### Ru (hcp): the pressure required for a specified volume per atom

To locate the pressure giving a volume per atom of 13.313 Å³ (within 0.030 Å³) for Ru (hcp), a series of PBEsol calculations was run in VASP. The grid of settings comprised 0, 4, 8, 12 and 16 GPa only.

The first run, at 8 GPa, gave 13.027 Å³.

The result was too low. It is known that pressure lowers the volume per atom. The search therefore moved to 0 GPa, and this run gave 13.313 Å³.

This was within the tolerance, and the search ended.